## Finding the biaxial strain in the (001) plane that gives KLiTe (P4/nmm) a target volume per atom

Here we search for the biaxial strain in the (001) plane that brings the volume per atom of KLiTe (P4/nmm) to 30.37 Å³ within 0.07 Å³, using rev-vdW-DF2 in CP2K. We can only run the calculation at the following settings: -1.5, 0, +1.5 and +3 %.

The first run, at 0 %, gives 29.38 Å³. At this point the value is too low. Recall that stretching a crystal usually gives it more volume. Following this, we move to +1.5 %, which gives 29.87 Å³. Fitting a straight line through the last two results gives about +3.0 %. The next run is at +3 %, as close as we can get, and it gives 30.35 Å³. This matches the target of 30.37 Å³ within the tolerance, so the search stops after three runs.

The table below lists every run described above, in the order in which it was made.

<table>
<tr><th>strain (%)</th><th>volume per atom (Å³)</th></tr>
<tr><td>0</td><td>29.38</td></tr>
<tr><td>1.5</td><td>29.87</td></tr>
<tr><td>3</td><td>30.35</td></tr>
</table>